I want to find, among 11 crystals that contain tungsten, one with a minimum direct gap of 0.953 eV within 0.050 eV. Each candidate is calculated separately with LDA in Quantum ESPRESSO 7.5. I did not relax the structures again, as this had been done beforehand with rev-vdW-DF2. For every candidate the mean atomic mass is known beforehand:

\begin{tabular}{lr}
\hline
candidate & mean atomic mass (u) \\
\hline
WMo3O12 (Pm) & 41.5 \\
WTeSe (P-3m1) & 130.1 \\
W3MoSe8 (P-6m2) & 106.6 \\
WTeSe (Pnnm) & 130.1 \\
CrWO6 (Amm2) & 41.5 \\
WMoTe2Se2 (Cm) & 115.5 \\
W3MoSe8 (Pmm2) & 106.6 \\
WMoO6 (Pm) & 47.0 \\
WMo3Te8 (P-6m2) & 124.4 \\
WTeSe (P6\_3mc) & 130.1 \\
WMoTeS3 (P3m1) & 83.9 \\
\hline
\end{tabular}

Among crystals that contain tungsten, a higher mean atomic mass has mostly gone with a smaller minimum direct gap in earlier results, and this guides my choice.

The first candidate is W3MoSe8 (Pmm2). Its minimum direct gap is 1.071 eV.

The value is too high, so the next candidate is WMo3Te8, with a higher mean atomic mass of 124.4 u. It yields 0.946 eV.

This crystal is the answer, and I need no further candidates.